To find the pressure at which RhO2 (rutile) has a volume per atom of 10.13 Å³ (within 0.01 Å³), I ran a series of PBEsol calculations in the unnamed plane-wave code. The available settings are limited to 0, 1.5, 3 and 6 GPa, so the answer has to be taken from among these.

At 0 GPa, the calculation gives 10.24 Å³. At this point the result is too high. It is known that pressure lowers the volume per atom, so the search moves to 3 GPa. This gives 10.12 Å³. The result is within the tolerance, which ends the search after two runs.